We want to find, among 12 crystals of space group Amm2, one with a minimum direct gap of 4.2 eV give or take 0.2 eV. Each candidate is calculated in turn using VASP with HSE03. The geometries going into these calculations come from a prior relaxation with r2SCAN. The table below lists the mean atomic mass of each candidate, which is already known.

```
candidate   mean atomic mass (u)
KScTi2O6                      28
Ba2NbBiO6                     67
BaTi2PbO6                     54
HfTiPb2O6                     74
HfTiAl4O10                    31
BaCaZr2O6                     46
BaCaTi2O6                     37
GaIn3Sb3P                    101
HfTiSn2O6                     56
KScZr2O6                      36
KScSn2O6                      42
ScCuSn2O6                     44
```

For crystals of space group Amm2, earlier calculations suggest that as mean atomic mass rises, minimum direct gap tends to fall. The choice of the next candidate follows this trend. Our first calculation is for BaTi2PbO6, with a result of 3.5 eV. The result is below the target. Next is ScCuSn2O6, whose mean atomic mass is lower at 44 u, and it comes out at 1.8 eV. This did not go as the rule of thumb suggested: ScCuSn2O6 took us further from the target, so there is more to it than the mean atomic mass. Since we fell short, the next choice is KScTi2O6, with a lower mean atomic mass of 28 u. Its result is 4.2 eV. This crystal meets the target within the tolerance. The search took three runs in total.